I ask at which strain along [010] under uniaxial stress the uniaxial stress of Nb2PtIrMo4 (Pm) reaches 5.181 GPa, within 0.600 GPa, and answer it with PET-OMAD-S calculations in UPET. Calculations can be done at -1.6, -0.8, +0.8 and +1.6 % and at no other settings.

Beginning with +0.8 %, I get 2.635 GPa. The value so far is too low. Since more stretching needs more tensile stress, I move to +1.6 %, which gives 5.190 GPa. This is within the tolerance, so I stop here.